The target is a lattice parameter b of 2.833 Å for NiAgAuPd (Cm), with a tolerance of 0.001 Å. The setting varied is share of Pd replaced by Cu, and each point is calculated with PBE in the unnamed plane-wave code. Calculations are available only at 0, 11.11, 16.67 and 25 %.

At 25 %, the first calculation yields 2.816 Å.

Since the first run, at the extreme setting, came out too low, the search can only move in one direction. 16.67 % comes next and gives 2.823 Å.

The last two runs, joined by a straight line, point to about 4.8 %. At 0 %, the nearest setting available, the result is 2.833 Å.

This meets the target: at 0 % the value is 2.833 Å, after three runs.